Using VASP at the PBEsol level, we searched for the share of Ta replaced by V giving TaB2 (P6/mmm) a Poisson's ratio of 0.1659, within 0.0030. We can carry out calculations at 0, 33.3, 66.7 and 100 %, and at no other settings.

The run at 0 % comes out at 0.2289.

Starting from an extreme setting gave a value above the target. That leaves only the settings on one side, and 33.3 % comes next, at 0.2112.

Right direction, not far enough: the run at 66.7 % yields 0.1944.

That step went the right way but not far enough, so we moved on to 100 %, which gives 0.1673.

That falls within the tolerance, which ends the search after four runs.